We want to find, among 9 crystals that contain palladium, a crystal with a degree of spin polarisation near the Fermi level of 67.77 %, allowing 2.00 % either way. The degree of spin polarisation near the Fermi level is calculated for one candidate after another with PBEsol in Quantum ESPRESSO 7.5. Before we start, it helps to look at the volume per atom of each candidate, which is known from earlier calculations.

| candidate | structure | volume per atom (Å³) |
|---|---|---|
| Fe3PdPt3 | R3 | 13.67 |
| Co3Pd3Sb2 | P4mm | 14.06 |
| Ni2Pd | P-3m1 | 12.02 |
| FeNiPdPt | P2/m | 13.04 |
| NiPd3 | Cu3Au type | 13.69 |
| CoNi2Pd | P2/m | 11.63 |
| Co3PdPt2 | P3m1 | 12.97 |
| FePd3 | R-3m | 13.98 |
| SrFePdGe2 | I-4m2 | 18.56 |

Earlier results for crystals that contain palladium show that those with a larger volume per atom mostly have a lower degree of spin polarisation near the Fermi level. We can use this to guide our choice.

1. Starting with Fe3PdPt3, we get a degree of spin polarisation near the Fermi level of 55.96 %.
2. To bring the value up toward the target, we try Ni2Pd, with a smaller volume per atom of 12.02 Å³. The result is 77.80 %.
3. A linear estimate from the last two results suggests a volume per atom of about 12.78 Å³. Among the crystals still left, Co3PdPt2 is nearest, at 12.97 Å³. Its result is 60.98 %.

The search is now finished, and it has not found the crystal we were after. From the rule behind the search and the values computed so far, the volume per atom should fall between 12.02 Å³ and 12.97 Å³. Checking the remaining candidates shows that none of them is in this range. The nearest result came from Co3PdPt2, at 60.98 %.